Among 15 crystals that contain ruthenium, we look for a density of states near the Fermi level of 1.10 states/eV per atom, allowing a tolerance of 0.03 states/eV per atom. The density of states near the Fermi level is computed with r2SCAN in VASP, one candidate at a time. The calculations start from structures that had been relaxed with PBEsol.

For all candidates, the mean atomic mass is known in advance, as given in the following table.

| candidate | structure | mean atomic mass (u) |
|---|---|---|
| Al5Ag2IrRu | Pmm2 | 71.55 |
| BaRu2As2 | I4/mmm | 97.86 |
| CoNiPt4Ru2 | R-3m | 137.51 |
| CoIrRu | I4mm | 117.41 |
| CsGaRu2O6 | P4/mmm | 50.08 |
| RuN | P-62m | 57.54 |
| RuWCN | P-6m2 | 77.73 |
| Al4CoNi2Ru | Pmmm | 48.16 |
| CoNiRu2 | P3m1 | 79.94 |
| RuPbS4 | Cmmm | 72.75 |
| MgZrGaRu | F-43m | 71.58 |
| Co6RhRu | Pmm2 | 69.70 |
| Ti4Co4NiRu | P4/mmm | 58.70 |
| KScRu2O6 | P4/mmm | 38.22 |
| ScRu | CsCl type | 73.01 |

The choice of the next candidate follows a tendency seen in earlier results for crystals that contain ruthenium, where a higher mean atomic mass mostly goes with a higher density of states near the Fermi level.

A first calculation for CoIrRu yields 1.00 states/eV per atom.

Because this is too low, the search moves to CoNiPt4Ru2, a crystal with a higher mean atomic mass of 137.51 u. Its result is 1.10 states/eV per atom.

No further crystals need to be examined, since this one meets the target within the tolerance.